Finding the share of Ti replaced by Hf at which TiB2 (P6/mmm) attains a chosen entropy at 298 K

At what share of Ti replaced by Hf does TiB2 (P6/mmm) reach an entropy at 298 K of 9.73 J/(K·mol of atoms), within 0.40 J/(K·mol of atoms)? I addressed this with a series of PBEsol calculations in Quantum ESPRESSO 7.5. Calculations can be carried out only at the following settings: 0, 33.3, 66.7 and 100 %.

The first run, at 33.3 %, gave 10.76 J/(K·mol of atoms). The result is too high, but one point cannot show the direction of change, so I added a run at 0 %. This gave 8.97 J/(K·mol of atoms). No available setting reached the target. The neighbouring settings 0 % and 33.3 % gave results on either side of 9.73 J/(K·mol of atoms), but neither fell within the tolerance. The closer of the two was 0 %, with 8.97 J/(K·mol of atoms), and a linear interpolation between them places the target at about 14 %.